At what biaxial strain in the (10-10) plane does BaAlSiH (P3m1) have a minimum optical phonon frequency of 153.6 cm⁻¹, within 1.0 cm⁻¹? Calculations with PET-OMAD-S+D3(BJ) in UPET answer this. Calculations are available only at the following settings: 0, +1, +2 and +3 %.

Starting at +1 % yields 148.8 cm⁻¹. This is too low. A single run does not show which way to go, so a second run is made at +3 %. It gives 132.2 cm⁻¹.

On a straight line through the previous two results the target falls at about +0.4 %. Running at 0 %, the nearest setting, gives 152.9 cm⁻¹. Here the result is close enough to 153.6 cm⁻¹ to fall within the tolerance, which ends the search.

The table below gives every run in the sequence in which it was performed.

```
strain (%)	min. optical phonon at Γ (cm⁻¹)
1	148.8
3	132.2
0	152.9
```